Reaching a wanted in-plane stress in IrSn (NiAs type): a scan of the biaxial strain in the (0001) plane

The question here is which biaxial strain in the (0001) plane brings the in-plane stress of IrSn (NiAs type) to 3.40 GPa within 0.40 GPa. It is answered with PBE calculations in VASP 6.6.1. The choice is limited to -1.6, -0.8, +0.8 and +1.6 %, because runs were possible only at these settings.

A first run at +0.8 % results in 1.80 GPa. Up to this point the value was too low. It is known that more stretching needs more tensile stress, so the search moved to +1.6 % and obtained 3.49 GPa. This meets the target within the tolerance, which ended the search.